A series of PET-OMat-S calculations with UPET was used to identify the biaxial strain in the (0001) plane at which the density of LaSb5O12 (R-3m) comes to 5.793 g/cm³, within 0.006 g/cm³. Calculations are available only at the following settings: 0, +0.5, +1 and +1.5 %.

The first run, at 0 %, gives 5.918 g/cm³. It is known that stretching a crystal usually lowers its density. As the value so far was too high, the search moved to +1 %, where the result was 5.837 g/cm³. A linear estimate from the last two results places the target near +1.54 %. At the closest available setting, +1.5 %, we obtain 5.796 g/cm³. With the target of 5.793 g/cm³ reproduced within the tolerance, the search is complete.